Problem: find the pressure for which the volume per atom of Ga2InP3 (R3) is 22.15 Å³, within 0.07 Å³. Method: calculations with revPBE, carried out in SIESTA 5.4.2. We are restricted to runs at 0, 1.5, 3 and 4.5 GPa.

We start at 0 GPa. The result is 23.53 Å³. It is known that pressure lowers the volume per atom. Since the value so far is too high, this points the search toward 1.5 GPa, and that setting gives 23.01 Å³. The linear estimate from the last two runs is about 4.0 GPa. The closest setting we can use is 4.5 GPa, and there the result is 22.12 Å³. The search is therefore complete after three runs, with the result within the tolerance.

To close, the runs are gathered in one table, kept in the order in which they were made.

| pressure (GPa) | volume per atom (Å³) |
|---|---|
| 0 | 23.53 |
| 1.5 | 23.01 |
| 4.5 | 22.12 |